Here we search 11 crystals that contain niobium for one whose longitudinal speed of sound comes to 7.27 km/s within 0.10 km/s. Calculations with LDA in Quantum ESPRESSO 7.5 are run for one candidate at a time.

Earlier calculations already give the volume per atom of each candidate, as listed in the following table.

| candidate | structure | volume per atom (Å³) |
|---|---|---|
| NbP | I4_1md | 15.3 |
| NbC | WC type | 11.2 |
| NbRuSi | half-Heusler | 16.4 |
| Nb6IrSn | Pm-3 | 17.0 |
| NbC | rock salt | 10.8 |
| NbP | WC type | 15.3 |
| Ba2TiNbO6 | Fm-3m | 12.8 |
| Nb2CN | P4/mmm | 10.6 |
| NbAs | WC type | 16.9 |
| NbIr3 | Cu3Au type | 14.4 |
| NbN | I4_1md | 10.5 |

Earlier results for crystals that contain niobium show that those with a larger volume per atom mostly have a lower longitudinal speed of sound. We used this to guide our choice of candidates.

The first candidate is NbIr3, and its longitudinal speed of sound comes out as 5.89 km/s.

That is too low. The next candidate should have a smaller volume per atom, so we choose NbC (WC type), with 11.2 Å³, and obtain 7.54 km/s.

This is too high, so we next take a crystal with a larger volume per atom: Ba2TiNbO6, whose volume per atom is 12.8 Å³. It gives 7.24 km/s.

So this is the crystal that was sought, and the search ends at this point.